We search 12 crystals of space group P-6m2 for one with a density of 4.04 g/cm³ to within 0.20 g/cm³. Candidates are calculated one after another using PET-OMAD-S in UPET.

The following table gives the mean atomic mass, which is known for all candidates.

| candidate | mean atomic mass (u) |
|---|---|
| ScTaS2 | 72.51 |
| Ni2AsP | 55.82 |
| Zr2CN | 52.12 |
| CaCu4Pt | 81.56 |
| Ni3Cu3Sn2 | 75.52 |
| BaNaAs | 78.41 |
| TaNbP2 | 83.95 |
| Sc2Zn2P2C | 42.09 |
| TiSiO4 | 23.32 |
| IrRu | 146.64 |
| Sn2SbI | 121.52 |
| Sc5GaN6 | 31.55 |

Among crystals of space group P-6m2, a higher mean atomic mass has mostly gone together with a higher density in earlier results, and the choice of candidates is guided by this.

A first calculation for IrRu yields 17.82 g/cm³.

The result lies above the target. Moving to a lower mean atomic mass, we calculate Sc5GaN6 (mean atomic mass 31.55 u) and find 4.09 g/cm³.

This crystal is therefore the one that was sought, and the search ends after two runs.